# Biaxial strain in the (11-20) plane required for a target density in AlN (wurtzite)

This search determines the biaxial strain in the (11-20) plane that gives AlN (wurtzite) a density of 3.31 g/cm³ within 0.01 g/cm³. Each run is an rMS-RPBEl calculation in VASP 6.6.1. The available settings are limited to -2.4, -1.6, -0.8 and 0 %.

Starting at 0 %, the result is 3.20 g/cm³.

So far the result is too low. It is known that stretching a crystal usually lowers its density. This points to -1.6 % as the next setting, and it gives 3.27 g/cm³.

From a straight line through the two latest points, the target lies at about -2.51 %. At -2.4 %, the nearest setting, the result is 3.31 g/cm³.

With 3.31 g/cm³ at -2.4 %, the target is reached. In total, three runs were needed.